We seek the share of Ga replaced by In at which GaAlN2 (P3m1) has a volume per atom of 10.908 Å³, to within 0.100 Å³. The volume per atom is calculated with r2SCAN using VASP 6.6.1. Consider only 0, 33.3, 66.7 and 100 %, since runs at any other setting are not possible here.

Start with 33.3 %. The result is 11.532 Å³.

This is too high. One run does not show which direction lowers the value, so a second run is made at 100 %. It gives 12.933 Å³.

From the last two runs, a linear estimate gives 4 %. The run at the nearest setting, 0 %, yields 10.917 Å³.

The result is within the tolerance of the target value, so no further run is needed. The search took three runs.